Tuning the in-plane stress of Si2Ge3Sn (Imm2) by biaxial strain in the (001) plane

The aim is to find the biaxial strain in the (001) plane at which Si2Ge3Sn (Imm2) has an in-plane stress of -2.92 GPa to within 0.30 GPa. Each run is a PBE calculation in GPAW. The accessible settings are limited to -2.4, -1.2, +1.2 and +2.4 %.

A first calculation at +2.4 % returns 2.57 GPa.

The search moves to +1.2 %, because the value is too high and more stretching needs more tensile stress. The result there is 1.36 GPa.

By a linear estimate, the target lies at about -3.0 %. The next run uses -2.4 %, the nearest available, and gives -3.11 GPa.

This meets the target within the tolerance, which ends the search.

Table of all runs in chronological order:

```json
[
  {"strain (%)": 2.4, "in-plane stress (GPa)": 2.57},
  {"strain (%)": 1.2, "in-plane stress (GPa)": 1.36},
  {"strain (%)": -2.4, "in-plane stress (GPa)": -3.11}
]
```